Aim of this series: the biaxial strain in the (0001) plane giving Ti3Bi (P6_3/mmc) a density of 8.064 g/cm³ within 0.020 g/cm³, found from runs with PET-OMAD-S in UPET. The runs were limited to -2, -1, 0, +1 and +2 %. No other settings were possible.

The series began at 0 %, with a result of 8.121 g/cm³. Result too high. Because stretching a crystal usually lowers its density, the search moved to +2 %, which returned 7.930 g/cm³. A straight line through the last two runs reached the target at about +0.6 %. The nearest available setting was +1 %, which gave 8.028 g/cm³. No setting met the target of 8.064 g/cm³. The neighbouring settings 0 % and +1 % bracketed it, but neither result was within the tolerance. The closest was +1 %, with 8.028 g/cm³. A straight line between the two results reached the target at about +0.6 %.